In this example, runs with PBE in Quantum ESPRESSO are made at different settings of share of Br replaced by Cl until the mean nearest-neighbour distance of CsPbBr3 (cubic perovskite) lies within 0.0050 Å of 3.1147 Å. For this question, the available settings are 0, 33.3, 66.7 and 100 % only.

A first calculation at 0 % gives 3.2521 Å.

An extreme setting was used first, and the value it produced is above the target. Because no setting lies further out, the search proceeds inward to 33.3 %, which gives 3.1769 Å.

The last two results, joined by a straight line, meet the target at about 61 %. At 66.7 %, the available setting closest to this, the result is 3.1311 Å.

Since the last step did not go far enough, the search proceeds to 100 %, where the result is 3.1038 Å.

Neither 66.7 % nor 100 % gives a result within the tolerance, although these neighbouring settings bracket the target of 3.1147 Å. Of the two, 100 % is closer, with 3.1038 Å. Interpolating linearly between them gives about 87 % for the target.